We search 13 crystals that contain nitrogen for a maximum zone-centre phonon frequency without LO shift of 903 cm⁻¹ within 70 cm⁻¹, calculating each candidate separately with PET-OMAD-S in UPET. From earlier calculations, the mean nearest-neighbour distance of every candidate is known:

| candidate | structure | mean nearest-neighbour distance (Å) |
|---|---|---|
| GaBN2 | R3m | 1.65 |
| Ge5SnN8 | Pm | 1.85 |
| TiTa2NbN4 | I-4m2 | 2.16 |
| Ga3AsPN | Imm2 | 2.21 |
| NaCNO | R3m | 1.51 |
| Al3Ga3Sb5N | Pmm2 | 2.51 |
| ZnH4SN2 | P2_1 | 1.33 |
| ScN | P6_3/mmc | 2.13 |
| Y2Sc5N7 | C2/m | 2.24 |
| SiGeSnN4 | I2_12_12_1 | 1.80 |
| W3Mo5N8 | P-3m1 | 2.15 |
| Hf2TiNb2N5 | I4mm | 2.16 |
| Al2GaIn2N5 | I-4m2 | 1.99 |

Earlier results for crystals that contain nitrogen show that those with a larger mean nearest-neighbour distance mostly have a lower maximum zone-centre phonon frequency without LO shift. This guides the choice among the candidates.

For GaBN2, the first candidate, the calculation yields 1057 cm⁻¹.

That is too high, so the next candidate has a larger mean nearest-neighbour distance: SiGeSnN4, at 1.80 Å. It gives 866 cm⁻¹.

This crystal meets the target, and the search ends.